I wanted to find the pressure at which ZrNb5N6 (R32) had a lattice parameter c of 16.767 Å, to within 0.005 Å, and ran PET-OMat-S calculations in UPET to find it. Runs were possible at 0, 1.5, 3 and 6 GPa and at no other settings.

The first run, at 0 GPa, gave 16.864 Å. Since pressure usually shortens the lattice parameters and the current value was too high, the next run went to 3 GPa. That run gave 16.815 Å. From a linear estimate based on the last two runs, the target lay at about 5.9 GPa. I used 6 GPa, the nearest setting available, and got 16.768 Å. That was within the tolerance of the target, so the search stopped there.

The runs described above, in the order they were made, were as follows:

```
pressure (GPa)	c (Å)
0	16.864
3	16.815
6	16.768
```